Find, among 15 crystals that contain arsenic, one with a band gap of 1.470 eV within 0.050 eV. Each candidate is calculated in turn with HSE06@PBE in GPAW. Structures: relaxed with r2SCAN before the calculations reported here. For each candidate, the mean atomic mass is given:

```
candidate           mean atomic mass (u)
Tl3AsSe2S (Cm)                    125.44
Al3GaIn2SbAs5 (Cm)                 73.06
Al4Ga2Sb5As (Cm)                   77.59
Al4AsP3 (Cm)                       34.47
In3AsP2 (Pmn2_1)                   80.22
In3AsP2 (Pmm2)                     80.22
GaAlAs2 (R3m)                      61.64
Mg6Sb3As (R-3m)                    58.60
Al4As3P (Amm2)                     45.46
Cs4CdAsP (R3m)                    107.14
Al2SbAs (P3m1)                     62.66
Cs2Al2As2O7 (Imm2)                 44.74
Al12SbAs2P9 (Cm)                   36.42
Al4Sb3As (Pmm2)                    68.52
Al2Ga4As5P (P1)                    61.54
```

For crystals that contain arsenic, earlier results show that those with a higher mean atomic mass mostly have a smaller band gap, so the choice follows mean atomic mass.

Calculating Al4AsP3 first yields a band gap of 2.161 eV. Too high, so the next pick has a higher mean atomic mass: Mg6Sb3As, 58.60 u, giving 0.735 eV. By a straight line through the last two points, the target needs a mean atomic mass near 46.16 u. Al4As3P, with 45.46 u, is closest among the rest and yields 1.960 eV. The results so far and the rule guiding the search place the mean atomic mass of the wanted crystal between 45.46 u and 58.60 u. No untried candidate lies in this range, so the search ends without a match. The closest result was that of Al4As3P, at 1.960 eV.